Finding a crystal with a wanted band gap among crystals that contain gallium

This search covers 13 crystals that contain gallium. The aim is a band gap of 1.40 eV, with a tolerance of 0.09 eV, and the band gap is computed with PBE in Quantum ESPRESSO for one candidate at a time.

We start from the formation energy of each candidate, which earlier calculations provide:

```
candidate,formation energy (eV/atom)
GaInAsP (Pmm2),-0.2861
Al3Ga3SbAs5 (P3m1),-0.3377
GaInPt (half-Heusler),-0.4784
YAlGaN3 (P2_1),-1.0935
GaSbO4 (P3_121),-1.3561
Al2Ga3InAs6 (Cm),-0.3619
Y3Al3Ga2N8 (P3m1),-1.0058
Ga2In2AsN3 (Cm),0.0299
Mn2Al2GaGe (P4mm),-0.1989
Al4GaIn2Sb7 (Imm2),-0.1511
Y2Sc2GaN5 (R3m),-1.3820
Ga3InSb2P2 (Pm),-0.1646
Nb3Ga (Cu3Au type),-0.1328
```

Within crystals that contain gallium, earlier results link a higher formation energy to a smaller band gap in most cases. This relation shapes the choice of candidates. The first candidate is Ga3InSb2P2, and its band gap comes out as 0.00 eV. That is too low, so the next candidate should have a lower formation energy. We chose Y3Al3Ga2N8, whose formation energy is −1.0058 eV/atom, and it gives 1.50 eV. Since the value is too high, we picked GaInPt, which has a higher formation energy of −0.4784 eV/atom. The result is 0.00 eV. After three runs, we stop here without a suitable crystal. To meet the target of 1.40 eV, the formation energy should lie between −1.0058 eV/atom and −0.4784 eV/atom, as both our results and the search rule indicate. No remaining candidate has formation energy in that interval. The closest we came was Y3Al3Ga2N8, with 1.50 eV.